**Matching a required volume per atom within crystals of space group C2**

Which of 13 crystals of space group C2 has a volume per atom of 11.03 Å³ within 0.20 Å³? Candidates are calculated one at a time with PBE+U in VASP.

For guidance, the already known mean atomic mass of the candidates is tabulated below.

```
candidate     mean atomic mass (u)
PrNbCrO6                        42
Sr2Ca2Mn9O17                    34
Li2TiNi2O5                      26
BaVCuF7                         38
ZnNiTe3O8                       49
Li5Mn5Ni2O12                    26
BaFeNiF7                        38
MgV2C4O12                       19
V2FeO3F6                        27
Ca7CoPt2O12                     42
BaScMn4O7                       40
Sr4Cr6MoO16                     38
V3Mn9O16                        32
```

The choice of candidate follows a trend seen in earlier results for crystals of space group C2. There, a higher mean atomic mass mostly comes with a larger volume per atom. PrNbCrO6 is calculated first. Its volume per atom is 13.08 Å³. To bring the value down, a crystal with a lower mean atomic mass is taken: Sr2Ca2Mn9O17, at 34 u. Its result is 12.77 Å³. The result is above the target, so the next candidate has a lower mean atomic mass: V2FeO3F6, at 27 u. It gives 13.27 Å³. Against the rule of thumb, V2FeO3F6 moved the result away from the target. The mean atomic mass does not determine the outcome alone. The search goes on. Since the value exceeds the target, MgV2C4O12 is chosen next for its lower mean atomic mass of 19 u. Result: 11.03 Å³. This crystal meets the target of 11.03 Å³ within tolerance. The search ends after four runs.